For TiO2 (anatase), we look for the biaxial strain in the plane normal to [001] at which the volume per atom comes to 11.70 Å³, within 0.01 Å³. Each run is a calculation with PBE in the unnamed code. Calculations are available only at the following settings: 0, +0.6, +1.8 and +3 %.

At 0 %, the first calculation gives 11.67 Å³.

The value so far is too low. Since stretching a crystal usually gives it more volume, the next setting should lie on the side this indicates, so we try +0.6 %. It gives 11.70 Å³.

This lies close enough to the target, and we stop here.